At what biaxial strain in the (100) plane does the minimum direct gap of Ca4HfN4 (P-1) reach 3.02 eV, within 0.01 eV? Calculations with PBE0@PBE in GPAW answer this question. The calculations start from structures relaxed with another method, r2SCAN. Calculations can be run only at the settings -2, -1, 0, +1 and +2 %.

We begin at 0 %. The result is 3.05 eV. With the value above the target, a probe at -2 % follows. It returns 3.09 eV. The direction was wrong, so the search reverses. The run at +1 % gives 3.02 eV. This meets the target of 3.02 eV within the tolerance. The search stops after three runs.